Using Quantum ESPRESSO 7.5 with LDA, we search for the share of Ru replaced by Ni at which the volume per atom of AlRu (CsCl type) equals 12.9 Å³, allowing 0.1 Å³. Runs can be performed at 0, 33.3, 66.7 and 100 %, but not at any intermediate setting.

At 33.3 %, the first result is 12.4 Å³. This is too low, and one run does not show which way to go, so we try 100 %, which gives 11.4 Å³.

The last step went the wrong way, so we try 0 %, on the other side, which gives 12.9 Å³. This meets the target: at 0 %, the result is 12.9 Å³, after three runs.